It was to be found at which pressure the lattice parameter a of ZnS (P6_3mc) comes to 3.84 Å, within 0.01 Å. For this, calculations were run with HSE06 in the unnamed code. The settings at which runs are possible are limited to 0, 1.5, 3 and 4.5 GPa.

The search was started at 1.5 GPa, where 3.81 Å was obtained.

It is known that pressure usually shortens the lattice parameters. With the current value too low, the search was therefore moved to 0 GPa, where 3.84 Å was found.

With this result the target of 3.84 Å is reached within the tolerance, and the search was ended after two runs.